Search over pressure for a chosen volume per atom of Na2CuCl3 (P-3m1)

The question for this entry: at which pressure does the volume per atom of Na2CuCl3 (P-3m1) reach 19.55 Å³, within 0.20 Å³? We answer it with PBEsol calculations in GPAW. Runs are possible only at 0, 3, 6 and 12 GPa.

The first run, at 6 GPa, gives 17.29 Å³. The value so far is too low. Since pressure lowers the volume per atom, the next setting to try is 3 GPa, which gives 18.20 Å³. From the last two runs, a straight line predicts the target at roughly -1.5 GPa. The nearest setting on offer is 0 GPa. It yields 19.46 Å³. That is close enough to 19.55 Å³ to count, so the search ends after three runs.

The runs described above are listed below in the order in which they were made.

| pressure (GPa) | volume per atom (Å³) |
|---|---|
| 6 | 17.29 |
| 3 | 18.20 |
| 0 | 19.46 |